Tuning the minimum optical phonon frequency of BP (zinc blende) by strain along [110] under uniaxial stress

The minimum optical phonon frequency of BP (zinc blende) is to reach 792 cm⁻¹, within 3 cm⁻¹, by choice of the strain along [110] under uniaxial stress. Runs use PBEsol in the unnamed plane-wave code. The available settings are limited to -2, -1, +1 and +2 %.

A first run at +1 % yields 799 cm⁻¹.

Too high. With one run the direction is unknown, so a second run is made at −1 %: 812 cm⁻¹.

Taking the last two runs as a straight line, the target falls at about +2.1 %. The closest setting available, +2 %, yields 786 cm⁻¹.

No setting meets the tolerance. The target of 792 cm⁻¹ lies between the results for the neighbouring settings +1 % and +2 %, but neither is close enough. The closer is +2 %, with 786 cm⁻¹. A straight line between the two reaches the target at about +1.5 %.